## NbGaC2 (P6_3mc): adjusting the biaxial strain in the (11-20) plane to reach a given minimum direct gap

Using GPAW and PBEsol, we look for the biaxial strain in the (11-20) plane at which the calculated minimum direct gap of NbGaC2 (P6_3mc) equals 0.66 eV, allowing a deviation of 0.01 eV. Only -1.5, 0, +1.5 and +3 % are available as settings for the runs, and any answer must be chosen from among them.

Our first run is at 0 %, and it comes out at 0.61 eV.

That is below the target, but one point is not enough to know in which direction to move. A second run at +1.5 % gives 0.67 eV. That is close enough to the target of 0.66 eV, and the search stops after two runs.